## Which biaxial strain in the (001) plane gives Si4SnC5 (Imm2) the mean nearest-neighbour distance we want?

At which biaxial strain in the (001) plane does the mean nearest-neighbour distance of Si4SnC5 (Imm2) reach 1.904 Å, to within 0.002 Å? Calculations with PBE in VASP 6.6.1 can answer that. The calculations can only be run at a fixed set of settings: -4.5, -3, -1.5 and 0 %.

The first run, at 0 %, gives 1.915 Å. The result so far is too high, and physics points the way: stretching a crystal usually moves its atoms apart. Moving accordingly to -1.5 % gives 1.903 Å. With that, the target of 1.904 Å is met within the tolerance after two runs. Interpolated between the calculated points, the setting for exactly 1.904 Å comes to about -1.38 %.